### Finding the share of Sb replaced by As that gives InSb (zinc blende) the wanted maximum zone-centre vibration frequency

The question is at which share of Sb replaced by As the maximum zone-centre vibration frequency of InSb (zinc blende) reaches 191.0 cm⁻¹, within 2.0 cm⁻¹. I answered it with r2SCAN calculations in the unnamed code. Only 0, 25, 50, 75 and 100 % are available as settings for the runs, so intermediate values can't be checked directly.

Starting at 100 %, the result is 210.9 cm⁻¹. Since the first run used an extreme setting and its value was too high, the search can only move one way from there. The next run, with 50 %, gave 196.2 cm⁻¹. A straight line through the last two runs hits the target at about 32 %. The nearest setting available is 25 %, which gives 190.9 cm⁻¹. That's within the tolerance, so the search is done.